# The lattice parameter c of AlB3PN3 (P3m1) as a function of pressure: work so far

We want to find the pressure at which the lattice parameter c of AlB3PN3 (P3m1) comes to 11.5100 Å, to within 0.0030 Å, using PBE+D3(BJ) calculations in VASP. The setup allows runs at 0, 0.5, 1 and 1.5 GPa only, and nothing in between.

A first run at 0 GPa yields 11.5515 Å. Our current value was too high. Physics helps here: pressure usually shortens the lattice parameters. That fixes the side of the next setting, 1 GPa, and the run there gave 11.5090 Å. That result falls inside the tolerance, and the search ends after two runs. Between the runs, an interpolation suggests that 11.5100 Å would be hit at about 0.976 GPa.